To find which of 13 crystals of space group P2/m that contain oxygen reaches a maximum zone-centre phonon frequency without LO shift of 835.2 cm⁻¹, to within 9.0 cm⁻¹, the candidates go through SevenNet-l3i5 calculations in SevenNet one at a time. Each candidate's bulk modulus has been calculated before. The values are as follows.

```
candidate   bulk modulus (GPa)
AlInCu2O4                  150
Zr2HfSiO8                  218
HfRu2MoO8                  197
HfSiGe2O8                  226
Na3Co3GeO8                 110
Hf2TiTaO8                  185
VAlCd4O8                   132
TaNb3O8                    204
Mg4ZnSnO6                  119
AlGaSnO5                   150
InCu7O4                     64
HfTi2SiO8                  224
AlAgSb4O12                 125
```

Within crystals of space group P2/m that contain oxygen, earlier results link a higher bulk modulus to a higher maximum zone-centre phonon frequency without LO shift in most cases. That link steers the choice.

Calculated first, HfTi2SiO8 yields a maximum zone-centre phonon frequency without LO shift of 815.5 cm⁻¹. The result lies below the target. We move to a crystal with a higher bulk modulus, HfSiGe2O8 (226 GPa), and get 841.2 cm⁻¹. This crystal meets the target, and the search stops here.